### The biaxial strain in the (0001) plane at which Ga2O3 (R-3c) attains a prescribed electronic permittivity

At which biaxial strain in the (0001) plane does Ga2O3 (R-3c) reach an electronic permittivity of 4.00, within 0.01? This is answered with r2SCAN calculations in the unnamed plane-wave code. Only the settings -2.4, -1.2, 0, +1.2 and +2.4 % are available for calculation.

The first run, at +2.4 %, gives 4.14.

A value that is too high at the end of the range leaves only one direction open. This was the case for the first run. The next run used 0 %. The calculation gave 4.00.

The deviation from 4.00 is within the tolerance. In total, the search took two runs.